**Mean nearest-neighbour distance of WS2 (R3m) as a function of biaxial strain in the (0001) plane**

At which biaxial strain in the (0001) plane does WS2 (R3m) reach a mean nearest-neighbour distance of 2.407 Å, within 0.001 Å? This is determined by calculations with PET-OMat-S+D3(BJ) in UPET. No runs are provided outside the set -2.25, -1.5, -0.75 and 0 %.

A first calculation at -0.75 % gives 2.402 Å.

Value so far: too low. Physically, stretching a crystal usually moves its atoms apart. The search therefore moves to 0 %, with the result 2.407 Å.

This value meets the target within the tolerance, and the search is finished after two runs.